We are looking among 13 crystals that contain nitrogen for one with a band gap of 0.57 eV, give or take 0.07 eV. Candidates are calculated one by one with LAK in VASP 6.6.1. Before these calculations, the structures were relaxed with a different method, PBEsol.

Here is the known mean atomic mass for every candidate.

\begin{tabular}{lrr}
\hline
candidate & structure & mean atomic mass (u) \\
\hline
HfMoCN & R3m & 75.1 \\
Ta2Nb2CN3 & Cm & 75.2 \\
LuYN2 & P4/mmm & 73.0 \\
Al2GaN3 & Cm & 27.6 \\
YScN2 & P4/mmm & 40.5 \\
WN & WC type & 98.9 \\
Hf2Ti2VN5 & I4/mmm & 57.4 \\
Li2AgN & P4/mmm & 33.9 \\
Sc2AlGa2N5 & R-3m & 32.6 \\
AlGaPN & Pmm2 & 35.4 \\
NbMoN2 & P3m1 & 54.2 \\
NbMo2CN2 & Pm & 54.1 \\
Y2ScAlN4 & C2/m & 38.2 \\
\hline
\end{tabular}

Earlier results for crystals that contain nitrogen show that a higher mean atomic mass mostly goes with a smaller band gap. We use that to guide the choice.

1. Starting with HfMoCN, we get a band gap of 0.00 eV.
2. Too low. Next is Hf2Ti2VN5, whose mean atomic mass is lower at 57.4 u, and it gives 0.00 eV.
3. We fell short, so the next pick has a lower mean atomic mass. That is NbMo2CN2, with 54.1 u, giving 0.00 eV.
4. The result is below target, so a lower mean atomic mass is called for. YScN2 has 40.5 u and comes out at 0.59 eV.

That matches the target of 0.57 eV, and the search ends with this crystal.